Goal: find the strain along [0001] under uniaxial stress at which the minimum direct gap of Si5Ge (P3m1) is 0.86 eV, give or take 0.02 eV. The calculations are done with PBE in GPAW 26.7.0. Only a fixed set of settings is available for runs, namely -2, -1, 0, +1 and +2 %.

We start at 0 % and get 1.14 eV. That is too high, and from one run we cannot tell which way to go, so the second run is at -1 %. It gives 1.03 eV.

A straight line through the last two runs reaches the target at about -2.5 %. The nearest available setting is -2 %, which gives 0.86 eV. This falls inside the tolerance, so the search is finished.

Here are all the runs described above, in the order we did them:

\begin{tabular}{lr}
\hline
strain (\%) & minimum direct gap (eV) \\
\hline
0 & 1.14 \\
-1 & 1.03 \\
-2 & 0.86 \\
\hline
\end{tabular}